### The transverse strain of NbCrN2 (P4/mmm) as a function of strain along [100] under uniaxial stress: locating a target value

At what strain along [100] under uniaxial stress does the transverse strain of NbCrN2 (P4/mmm) reach 0.98 %, to within 0.10 %? We answer this with PET-OMat-S calculations in UPET. Since calculations could be done at -3, -1.5, +1.5 and +3 % only, the question must be answered among these values.

We begin at +3 % and obtain −0.89 %. With the value too low, the relevant fact is that a crystal that is stretched in one direction usually shrinks across it. Accordingly the next run uses +1.5 %, giving −0.45 %. The linear estimate from the last two runs is about −3.4 %. The nearest setting we can use is −3 %, giving 1.01 %. We have thus reached 0.98 % within the tolerance, and the search finishes here.

All of the calculations mentioned so far appear below, listed in the order in which they were run.

| strain (%) | transverse strain (%) |
|---|---|
| 3 | −0.89 |
| 1.5 | −0.45 |
| −3 | 1.01 |